An effective hole mass of 0.8 mₑ, within 0.1 mₑ, is the target of this search among 10 crystals that contain thallium. For each candidate, the effective hole mass is obtained from a separate PBEsol calculation in Quantum ESPRESSO.

The following table lists the band gap of every candidate, as known from earlier calculations.

| candidate | structure | band gap (eV) |
|---|---|---|
| YTlTeS | C2/m | 1.29 |
| TlSbO3 | R-3 | 2.38 |
| Li2TlBiCl6 | Fm-3m | 1.42 |
| KTlBr2 | P-3m1 | 3.06 |
| VTl3Se3S | R3m | 1.41 |
| CsScTl2F6 | I4/m | 4.00 |
| TaTl3Se4 | I-43m | 2.01 |
| CsTlGe2Cl6 | P4/mmm | 0.51 |
| NbTl3Se4 | I-43m | 1.85 |
| K2TlBiCl6 | Fm-3m | 1.71 |

For crystals that contain thallium, it is known from earlier results that a larger band gap is mostly accompanied by a larger effective hole mass. This trend is used to select the next candidate.

A first calculation is made for K2TlBiCl6, yielding 0.2 mₑ.

This result is below the target, so a crystal with a larger band gap is taken next: KTlBr2, whose band gap is 3.06 eV. It gives 1.0 mₑ.

From the last two results, a linear estimate points to a band gap of roughly 2.72 eV. Among those left, TlSbO3 is closest with 2.38 eV. It returns 1.1 mₑ.

Contrary to expectation, TlSbO3 gives a value further from the target. This indicates that the band gap is not all that counts, and further candidates are considered. A smaller band gap is sought in the next candidate because the last result lies above the target. This leads to NbTl3Se4, with 1.85 eV, which gives 0.6 mₑ.

Drawing a straight line through the last two points, the target should sit near a band gap of 2.06 eV. TaTl3Se4 is nearest among those left, with 2.01 eV, and comes out at 0.7 mₑ.

The target is thereby met within the tolerance, and this crystal is taken as the one looked for.